Which of 9 crystals that contain sulfur has a bulk modulus of 30 GPa, within 4 GPa, is examined here with PET-MAD-S 1.6 in UPET, the bulk modulus being calculated for one candidate at a time.

For each candidate, the mean nearest-neighbour distance obtained in earlier calculations is given in the table below.

```
candidate     structure  mean nearest-neighbour distance (Å)
Ba2Se3S              P1                               2.6407
HfSn3TeSe2S5         P1                               2.6116
Ba3SeS2           P-3m1                               3.2347
ZnGeCS             Pmm2                               2.0621
Ga2CS              R-3m                               2.2766
Li2Pt3SN8          R-3m                               1.9035
Ca4NbPS8           C2/m                               2.5108
InSbS2O2           Cmmm                               2.1946
Ga3InCd2S8           C2                               2.3185
```

The choice of candidates was guided by earlier results for crystals that contain sulfur, according to which those with a larger mean nearest-neighbour distance mostly show a lower bulk modulus. The first candidate is Ca4NbPS8, for which a bulk modulus of 57 GPa is obtained. This result is too high, so a crystal with a larger mean nearest-neighbour distance is taken next: Ba2Se3S, with a mean nearest-neighbour distance of 2.6407 Å. It gives 33 GPa. The target of 30 GPa is reached within the tolerance, and the search was completed after two runs with this crystal.